Goal: find the biaxial strain in its plane at which the mean nearest-neighbour distance of W2SeS3 (single layer) is 2.4363 Å, give or take 0.0010 Å. The calculations are done with GFN1-xTB in tblite 0.8.0. Runs can only be done at the following settings: 0, +1, +2 and +4 %.

Starting at 0 %, we get 2.4321 Å. Given that stretching a crystal usually moves its atoms apart, and with the last value too low, the search moves on to +1 %. That run gives 2.4388 Å. This search finishes without a setting inside the tolerance. The closest result is 2.4388 Å, from +1 %. The target of 2.4363 Å falls between the results of the neighbouring settings 0 % and +1 %, and a straight-line estimate places it near +0.6 %.